Which of 13 crystals that contain mercury has a Debye temperature of 149.09 K, to within 4.00 K? I answer it with PET-OMAD-S in UPET, one candidate after another. The table below lists the mean nearest-neighbour distance of each candidate from earlier calculations.

```
candidate	mean nearest-neighbour distance (Å)
Zn2CdHgP2BrCl (Cm)	2.4041
MgZnHgTe3 (P3m1)	2.7200
Mg6HgTe7 (R3m)	2.7896
ZnHgSiS4 (I-4)	2.2299
Cu2HgSiTe4 (I-42m)	2.5852
Cu2HgGeTeSeS2 (Cm)	2.3678
ZnCdHg10Te12 (P1)	2.7243
LaHg2 (P6/mmm)	3.0722
Zn2CdHg3Se3S3 (P31m)	2.4405
Hg4SeS3 (P-43m)	2.5607
Sr3Ca3ZnAu2Hg (Amm2)	3.1391
CdHgS2 (P6_3mc)	2.5302
HfHg2Se4 (I-4)	2.5610
```

For crystals that contain mercury, earlier results show the Debye temperature mostly falling as the mean nearest-neighbour distance rises. I use this to pick the next candidate. First comes Cu2HgSiTe4. Its Debye temperature is 189.57 K. Since the result lies above the target, I pick Mg6HgTe7, whose mean nearest-neighbour distance is larger at 2.7896 Å. It gives 151.07 K. This meets the target 149.09 K within the tolerance, and the search ends with this crystal.